For Mg2Si (antifluorite), we want to find the share of Si replaced by Ge at which the Poisson's ratio comes to 0.202, within 0.001. We answer this with calculations using PET-OMAD-S in UPET 0.3.1. Only the following settings are open to us for calculations: 0, 25, 50 and 75 %. Any answer must come from one of these.

The search starts at 50 %, where the result is 0.196. We are too low so far. A single run does not show which way to go, so a second run at 75 % is needed. It gives 0.202. That result lies within the tolerance, and we can stop here. The search took two runs.